**Finding a crystal with a given formation energy among crystals of four elements**

In this example we search among 8 crystals of four elements. The goal is a formation energy of −1.1516 eV/atom, within 0.0900 eV/atom. We run PBEsol calculations in the unnamed code, one candidate after another.

Each candidate has a known mean atomic mass. The following table lists them.

| candidate | structure | mean atomic mass (u) |
|---|---|---|
| CoCu4Ag2Rh | P4/nmm | 78.97 |
| TiSi2SnO8 | P3m1 | 29.23 |
| ZrHfSi4N8 | Pm | 35.29 |
| GeSnSeS | R3m | 75.59 |
| SiGe3Sn2N8 | Pm | 42.53 |
| TiMoSiC | P6_3mc | 45.98 |
| Al2Ga4As3P3 | P3m1 | 54.21 |
| Ta2NbWO8 | Imm2 | 63.89 |

Earlier work on crystals of four elements gives us a hint. If the mean atomic mass is higher, the formation energy is mostly higher as well. We follow this hint when choosing.

We start with Al2Ga4As3P3. The calculation gives −0.3835 eV/atom. The value lies above the target. The next candidate should have a lower mean atomic mass. TiMoSiC has 45.98 u, and it gives −0.6262 eV/atom. The target is lower than this. We move to a crystal with a lower mean atomic mass. That is ZrHfSi4N8, at 35.29 u. The result is −1.1499 eV/atom. This crystal is the one we wanted. The search ends after three runs.